# Which of the crystals of space group Cm has the wanted Debye temperature

Among 14 crystals of space group Cm, we look for one with a Debye temperature of 601.0 K, to within 10.0 K. Each candidate is calculated in turn with MACE-MPA-0, using MACE.

Earlier calculations give the mean nearest-neighbour distance of each candidate, as listed below.

| candidate | mean nearest-neighbour distance (Å) |
|---|---|
| Si5GeSn2C2 | 2.098 |
| LuY3O6 | 2.257 |
| Sc4HfSi2GeO14 | 1.797 |
| Sc3InO6 | 2.061 |
| ZnHg3Se2S2 | 2.515 |
| Al4CoNi3Si4 | 2.341 |
| Zr2SnPb3O9 | 2.137 |
| Ta3Nb3As2P4 | 2.530 |
| ZnCdCu2O4 | 1.994 |
| TiNbMo2N4 | 2.095 |
| Cd2Bi2S4IBr | 2.669 |
| Li4SiGeO6 | 1.774 |
| BaSr3Hg2Bi4 | 3.176 |
| GaCd2CuSe4 | 2.508 |

In earlier results for crystals of space group Cm, the mean nearest-neighbour distance and the Debye temperature mostly move in opposite directions: a larger mean nearest-neighbour distance tends to come with a lower Debye temperature. This informs which candidate we take. The search begins with ZnHg3Se2S2, whose Debye temperature turns out to be 168.5 K. Since the value is too low, we pick a candidate with a smaller mean nearest-neighbour distance. That is Li4SiGeO6, at 1.774 Å, which yields 600.0 K. So this is the crystal in question, and no further candidates need to be checked.